## Which of the crystals that contain platinum has the target minimum direct gap?

Using HSE06 in VASP, we go through 8 crystals that contain platinum one by one, looking for a minimum direct gap of 1.39 eV within 0.02 eV. All calculations start from structures relaxed with r2SCAN+rVV10.

For every candidate, the mean atomic mass is known in advance. Here they are:

```
candidate   structure  mean atomic mass (u)
HfPt2SnSe8       P2/m                   110
PtS2        CdI2 type                    86
HfPtSe4          C2/m                   115
PtSn3SeS7        P3m1                    71
PtSnSe4          C2/m                   105
PtS2           P6_3mc                    86
TiPt2S6         P-31m                    70
PtO2        CdI2 type                    76
```

Among crystals that contain platinum, a higher mean atomic mass has mostly gone with a smaller minimum direct gap in earlier results. We use that to guide the choice. The search begins with PtSn3SeS7. Its minimum direct gap is 2.01 eV. The value lies above the target, and PtS2 (CdI2 type), whose mean atomic mass of 86 u is higher, is tried next. The result is 1.62 eV. The result is too high, so the next mean atomic mass should be higher. PtSnSe4 has 105 u. It gives 1.55 eV. Being too high, this points towards a higher mean atomic mass. The candidate HfPt2SnSe8, with a mean atomic mass of 110 u, gives 1.39 eV. That fits the target of 1.39 eV, so this crystal is the answer.